This section follows a search among 10 crystals of space group C2/m for a mean nearest-neighbour distance of 2.5996 Å, within 0.0300 Å, in which the candidates are calculated one at a time with PBEsol in the unnamed plane-wave code.

Each candidate's mean atomic mass is known beforehand, as the following table shows.

```json
[
  {"candidate": "Si", "mean atomic mass (u)": 28.1},
  {"candidate": "MgNb2O6", "mean atomic mass (u)": 34.0},
  {"candidate": "Ta6Mo", "mean atomic mass (u)": 168.8},
  {"candidate": "TiTa2CrW2", "mean atomic mass (u)": 138.2},
  {"candidate": "FeCo3Si2", "mean atomic mass (u)": 48.1},
  {"candidate": "Sc4Ga3N7", "mean atomic mass (u)": 34.8},
  {"candidate": "Si3Sn", "mean atomic mass (u)": 50.7},
  {"candidate": "Sr2NiTeO6", "mean atomic mass (u)": 45.8},
  {"candidate": "FePt", "mean atomic mass (u)": 125.5},
  {"candidate": "CaCu2Sn2", "mean atomic mass (u)": 80.9}
]
```

The candidates are chosen with a rule drawn from earlier results for crystals of space group C2/m, in which those with a higher mean atomic mass have mostly shown a larger mean nearest-neighbour distance. The search starts with MgNb2O6, and the result is 1.8733 Å. As the last result is too low, we move to TiTa2CrW2, whose mean atomic mass is higher at 138.2 u, and obtain 2.6731 Å. The last two results, read as a straight line, place the target at a mean atomic mass of about 128.6 u. This points to FePt, the nearest of the remaining candidates at 125.5 u, which gives 2.5850 Å. That agrees with 2.5996 Å within the tolerance, so this crystal is the one we were looking for.